We search 9 films that contain silicon for one with an ionisation energy of 4.59 eV, within 0.10 eV, and calculate the ionisation energy with PBEsol in GPAW for one candidate at a time.

Earlier calculations provide the band gap of each candidate, listed below.

```
candidate,crystal structure,film,band gap (eV)
SiO2(100),P4_12_12,5.0 Å,5.7
SiGe3(11-20),P3m1,"5.9 Å, H-capped",1.9
Si5Ge(100),I-4m2,"7.8 Å, H-capped",1.1
CaSiGe(11-20),R3m,9.7 Å,0.2
Si2GeC(100),Pmn2_1,6.5 Å,0.5
NbSiC2(10-10),P6_3mc,5.5 Å,0.2
BaAlSiH(11-20),P3m1,10.8 Å,0.4
ZnSiN2(010),Pna2_1,12.5 Å,2.6
SiS2(110),I-42d,11.4 Å,2.4
```

Among films that contain silicon, a larger band gap mostly goes with a higher ionisation energy, according to earlier results. The search uses this to pick candidates.

The first candidate is SiGe3(11-20), and its ionisation energy comes out at 5.00 eV.

The last value lies above the target, so the next candidate needs a smaller band gap. We choose Si5Ge(100) (1.1 eV), which gives 4.66 eV.

This is the crystal in question, and the search ends after two runs.